This section shows how the strain along [001] under uniaxial stress needed for a mean nearest-neighbour distance of 2.5098 Å in TaP (I4_1md) can be found by calculation. We accept a deviation of 0.0010 Å and use PBEsol in the unnamed code. In the present case, a calculation can be run at -2, -1, 0, +1 and +2 % only.

To begin with, we try +1 %, and the result is 2.5158 Å. The current value is too high. From physics we expect the following: stretching a crystal usually moves its atoms apart. Following this, we continue with 0 % and obtain 2.5103 Å. This lies within the tolerance, and we stop the search at this point.